### Finding the pressure that gives KNbSe3 (R3m) a set lattice parameter c

We want to find the pressure at which the lattice parameter c of KNbSe3 (R3m) reaches 8.9060 Å, within 0.0200 Å. We answer this with calculations using r2SCAN in VASP. Only the following settings are possible for the runs: 0, 1.5, 3 and 4.5 GPa.

The first result, at 0 GPa, is 9.1650 Å. It is known that pressure usually shortens the lattice parameters. The current value is too high, so the next setting was 1.5 GPa. This run gave 9.0255 Å. A linear estimate from the last two runs gives about 2.8 GPa. The closest setting we have is 3 GPa. The run there gives 8.9151 Å. This is within the tolerance of the target, so the search ends.

The next table shows every run in the order it was done.

```
pressure (GPa)   c (Å)
0               9.1650
1.5             9.0255
3               8.9151
```